The task: find one of 9 crystals that contain gallium whose minimum direct gap is 4.3 eV, within 0.1 eV. We calculate candidates one by one with revPBE in Quantum ESPRESSO 7.5. Before these calculations we relax all structures with PBE.

The table gives the known mean atomic mass of each candidate.

<table>
<tr><th>candidate</th><th>mean atomic mass (u)</th></tr>
<tr><td>GaInN2 (P3m1)</td><td>53.14</td></tr>
<tr><td>ScGaN2 (R-3m)</td><td>35.67</td></tr>
<tr><td>Ga2SiGeO7 (Cm)</td><td>32.01</td></tr>
<tr><td>ScAl2GaO6 (R3)</td><td>26.46</td></tr>
<tr><td>GaIn2N3 (Cc)</td><td>56.90</td></tr>
<tr><td>AlGa2InO6 (Cm)</td><td>37.72</td></tr>
<tr><td>AlGaIn2N4 (Pm)</td><td>47.80</td></tr>
<tr><td>Sc4GaIn2N7 (Imm2)</td><td>41.23</td></tr>
<tr><td>Ga2TeS2 (I4_1md)</td><td>66.23</td></tr>
</table>

The choice follows a trend from earlier results for crystals that contain gallium: a higher mean atomic mass mostly comes with a smaller minimum direct gap. The search begins with AlGaIn2N4, at a minimum direct gap of 0.8 eV. We need a higher value, so we move to a lower mean atomic mass. ScAl2GaO6 has 26.46 u and gives 4.3 eV. This crystal fits the target of 4.3 eV. We end the search here.